### Finding the right substitution energy among silver-doped crystals

Our candidates are 11 silver-doped crystals. The goal is a substitution energy of 1.445 eV, within 0.100 eV. Each calculation uses SevenNet-0 in SevenNet and covers one crystal.

From earlier calculations, each candidate has a known distance to the site's neighbours. The table collects them.

| candidate | crystal structure | defect | mean distance to neighbours (Å) |
|---|---|---|---|
| PdTe | NiAs type | Ag-doped, cell of 32 atoms | 2.9762 |
| Os | hcp | Ag-doped, cell of 36 atoms | 2.8266 |
| TiNbInC | P-6m2 | Ag-doped, cell of 32 atoms | 3.1105 |
| MgZnSe2 | R3m | Ag-doped, cell of 28 atoms | 2.6726 |
| ZrWMo2Si4 | Pmm2 | Ag-doped, cell of 32 atoms | 2.5276 |
| MgNi | CsCl type | Ag-doped, cell of 32 atoms | 2.7541 |
| ZnSe | wurtzite | Ag-doped, cell of 36 atoms | 2.6208 |
| RuB2 | Pmmn | Ag-doped, cell of 48 atoms | 2.3403 |
| TiSiO4 | Cmmm | Ag-doped, cell of 24 atoms | 2.1280 |
| Li5Tl2 | R-3m | Ag-doped, cell of 28 atoms | 3.0581 |
| Co | Fd-3m | Ag-doped, cell of 24 atoms | 2.8364 |

Earlier results for silver-doped crystals link the two properties the opposite way: a larger distance to the site's neighbours mostly comes with a lower substitution energy. This holds for silver-doped crystals, and we use it to guide the choice.

1. We start with Ag-doped MgNi. The result is −0.107 eV.
2. We are below the target. So we look for a smaller distance to the site's neighbours. Ag-doped ZnSe, at 2.6208 Å, gives 1.331 eV.
3. This is too low, so we go to a crystal with a smaller distance to the site's neighbours. That is Ag-doped ZrWMo2Si4, with 2.5276 Å. Its result is 1.404 eV.

It meets the target within the tolerance. We have found our crystal.